Calculations with SCAN in VASP were used to find at which biaxial strain in the (001) plane the band gap of ZnHgI4 (P-4m2) came to 1.73 eV, within 0.01 eV. The crystal structures had been relaxed beforehand with PBE+D3(BJ). Only the settings -2.4, -1.2, 0, +1.2 and +2.4 % were open to calculation.

The first run, at 0 %, gave 1.80 eV. The result exceeded the target, but one run alone did not indicate the direction. A second run at -2.4 % gave 1.84 eV.

With the change in the wrong direction, the search went to the other side, to +1.2 %. The result was 1.77 eV. A straight line through the last two runs reached the target at about +3.3 %. The nearest available setting, +2.4 %, gave 1.73 eV. This lay within the tolerance, and no further settings were tried.

The runs were entered in the following table in the order in which they were performed.

\begin{tabular}{lr}
\hline
strain (\%) & band gap (eV) \\
\hline
0 & 1.80 \\
-2.4 & 1.84 \\
1.2 & 1.77 \\
2.4 & 1.73 \\
\hline
\end{tabular}